For La3TiAl2O9 (P4/mmm), the strain along [110] under uniaxial stress is varied until the mean nearest-neighbour distance equals 2.0710 Å within 0.0006 Å. Each run uses PET-OMat-S in UPET 0.3.1. Only the settings -2, -1, 0, +1 and +2 % are accessible to the calculations.

At 0 %, the first calculation yields 2.0686 Å.

+2 % is chosen next because the value so far is too low and stretching a crystal usually moves its atoms apart. It gives 2.0734 Å.

A straight line through the last two runs reaches the target at about +1.0 %. The nearest available setting is +1 %, which gives 2.0709 Å.

The result matches 2.0710 Å within the tolerance. The search ends here.